**A target minimum direct gap among crystals that contain oxygen**

Calculations with PBEsol0, run in the unnamed code, are used here to find which of 15 crystals that contain oxygen has a minimum direct gap of 3.511 eV, within a tolerance of 0.200 eV, testing one candidate at a time. These calculations start from structures that had already been relaxed, using PBE rather than the method applied here. The following table shows the mean atomic mass of each candidate, a property available before the search begins.

```
candidate           mean atomic mass (u)
La2SiGeO7 (Cm)                        45
SnO2 (P3_221)                         50
MgZn2WO6 (I4/m)                       43
TlAu7O4 (C2/m)                       137
Ca2ZrHfO6 (I4/m)                      45
LiAu7O4 (C2/m)                       121
Sc2SiGeO7 (Cm)                        28
Ga2SiGeO7 (Cm)                        32
LaScAl2O6 (P2_1/c)                    33
TiO2 (P3_221)                         27
YAlO3 (R-3c)                          33
LiReO4 (Fd-3m)                        43
Ca2ZrTiO6 (I4/m)                      32
Rh2O3 (R-3c)                          51
TaVO5 (Pmn2_1)                        45
```

Previous results for crystals that contain oxygen point to a pattern. Those with a higher mean atomic mass tend to have a smaller minimum direct gap, and this pattern steers the search.

1. The calculation for Sc2SiGeO7, the first candidate, gives 7.188 eV.
2. Too high, so we move to a higher mean atomic mass. The choice is LiAu7O4, whose mean atomic mass is 121 u, and its result is 2.108 eV.
3. The last result lies below the target, which calls for a lower mean atomic mass. The candidate Rh2O3, at 51 u, yields 3.379 eV.

This is close enough to the target of 3.511 eV, so this crystal is the one the search was looking for, found after three runs.